For ZrHfO4 (R-3m), the density should come to 8.79 g/cm³, within 0.01 g/cm³, and the task is to find the pressure that does this. Calculations are made with PBEsol in VASP. The setup allows runs at 0, 1.5, 3, 4.5 and 6 GPa, with no settings in between or beyond these.

The first run, at 0 GPa, gives 8.64 g/cm³. So far the result is too low. It is known that pressure raises the density. That points to 1.5 GPa as the next setting, and it gives 8.69 g/cm³.

Linearly, the last two runs point to about 4.5 GPa. The run at 4.5 GPa, as close as the settings allow, gives 8.78 g/cm³. With this result inside the tolerance, the search is complete after three runs.